At which biaxial strain in the (11-20) plane does the density of BN (wurtzite) come to 3.56 g/cm³, within 0.01 g/cm³? Calculations with PBEsol in VASP are used to answer this. Calculations are available only at the following settings: -2, -1, 0, +1 and +2 %.

Starting at 0 %, the result is 3.50 g/cm³. As the result to date is too low, and because stretching a crystal usually lowers its density, the search moves to -2 %. This gives 3.63 g/cm³. The last two runs, joined by a straight line, point to about -0.9 %. The nearest setting that can be used is -1 %, giving 3.56 g/cm³. The result agrees with the target of 3.56 g/cm³ within the tolerance, so the search stops here.